Out of 16 crystals of four elements, one with a band gap of 0.9 eV is sought, within 0.1 eV. Each candidate is calculated in turn with WC in GPAW. Relaxation of the structures was done earlier, using PBEsol.

The known mean atomic masses of the candidates are listed below.

```
candidate     structure  mean atomic mass (u)
Co4PdPt2Ir         P2/m                 115.6
Li2HfWO6           P4/m                  47.2
MnFeNi5Pd        P4/mmm                  63.8
BaSrCu4O4         I-4m2                  54.3
Al2GaIn2Sb5        Imm2                  96.2
MgCdHgSe3          P3m1                  95.7
Na3LiV4O12           C2                  23.6
KLi3H8N4            I-4                   7.8
Si6GeSn4C            Pc                  60.7
Al3CoPtRu          P4mm                  72.7
Ba2NiPtO6          P3m1                  62.4
In2Au3Pd2Sb3       P2/m                 139.9
WMoPb2O8            I-4                  68.5
Zn2Al3GaO8         R-3m                  29.2
IrRuSiGe         Pmn2_1                  98.5
Mg3FeSi2O8       Pmc2_1                  22.4
```

Previous results for crystals of four elements suggest a link: a higher mean atomic mass mostly comes with a smaller band gap. The choice of candidates follows this.

For a start, Al3CoPtRu is taken. Its band gap is 0.0 eV. Since the value is too low, Li2HfWO6 is chosen next for its lower mean atomic mass, 47.2 u. It gives 2.2 eV. By a linear estimate from the last two results, the target lies near a mean atomic mass of 62.3 u. The closest candidate left is Ba2NiPtO6 (62.4 u). It gives 0.8 eV. This crystal is the one that was looked for, and the search ends after three runs.